The aim is to identify which of 12 crystals that contain cadmium has a formation energy of −0.309 eV/atom within 0.040 eV/atom. Candidates are calculated one after another with PBEsol in GPAW. Earlier calculations provide the mean nearest-neighbour distance for each candidate. These values are collected below.

| candidate | structure | mean nearest-neighbour distance (Å) |
|---|---|---|
| Zn3CdTeSe3 | R3m | 2.50 |
| Sc3CdAg2Sn3 | Amm2 | 2.81 |
| MgCdSn2O6 | R3 | 2.07 |
| CdTe | P3_121 | 2.83 |
| MgCdAsCl | P-6m2 | 2.62 |
| Cd5HgS6 | P3m1 | 2.52 |
| Cd4TeSeS2 | P3m1 | 2.57 |
| Li2CdSn | P-6m2 | 2.62 |
| CdSnO3 | C2/m | 2.05 |
| ZnCdO2 | P4/mmm | 2.25 |
| LiCdAuSn | F-43m | 2.90 |
| ZnCdSe2 | Pmc2_1 | 2.49 |

For crystals that contain cadmium, it is known from earlier results that a larger mean nearest-neighbour distance is mostly accompanied by a higher formation energy. This trend is used to select the next candidate. The search starts with Zn3CdTeSe3, which gives −0.555 eV/atom. The last result falls short of the target. A candidate with a larger mean nearest-neighbour distance is therefore calculated: MgCdAsCl (2.62 Å), which yields −0.667 eV/atom. The calculation of MgCdAsCl does not follow the rule of thumb, as the result moved away from the target. Other factors besides the mean nearest-neighbour distance are thus involved, and the search continues. A larger mean nearest-neighbour distance is sought in the next candidate because the last result lies below the target. This leads to Sc3CdAg2Sn3, with 2.81 Å, which gives −0.485 eV/atom. A larger mean nearest-neighbour distance is sought in the next candidate because the last result lies below the target. This leads to LiCdAuSn, with 2.90 Å, which gives −0.301 eV/atom. The target is met by LiCdAuSn, with a value of −0.301 eV/atom. The search required four runs.